Tuning the lattice parameter a of K2Se (antifluorite) through the pressure

The lattice parameter a of K2Se (antifluorite) is to be brought to 7.7545 Å, within 0.0200 Å, by choosing the pressure. Calculations use PET-OMat-S in UPET 0.3.1. Only the settings 0, 1, 2 and 3 GPa are available for calculation.

At 3 GPa, the first run yields 7.4007 Å. The last result was too low. The relevant physical fact is that pressure usually shortens the lattice parameters. Accordingly, 1 GPa was chosen next. This run gave 7.6137 Å. Drawing a straight line through the last two runs gives about -0.3 GPa. At 0 GPa, the nearest available setting, the result is 7.7570 Å. The deviation from 7.7545 Å is within the tolerance. In total, the search took three runs.